Reaching a set in-plane stress in SrS (rock salt) by varying the biaxial strain in the (001) plane

The question is which biaxial strain in the (001) plane gives SrS (rock salt) an in-plane stress of 1.829 GPa, to within 0.200 GPa. I answered it with PBE+D3(BJ) calculations in GPAW 26.7.0. Runs are only available at -1.5, -0.75, +0.75 and +1.5 %.

A first run at -0.75 % gives -1.075 GPa. The value is too low, and since more stretching needs more tensile stress, the next run uses +0.75 %. It gives 0.974 GPa.

A straight line through the last two runs reaches the target at about +1.38 %. The nearest available setting is +1.5 %, which gives 1.851 GPa. That meets the target of 1.829 GPa within the tolerance, so no further runs are needed.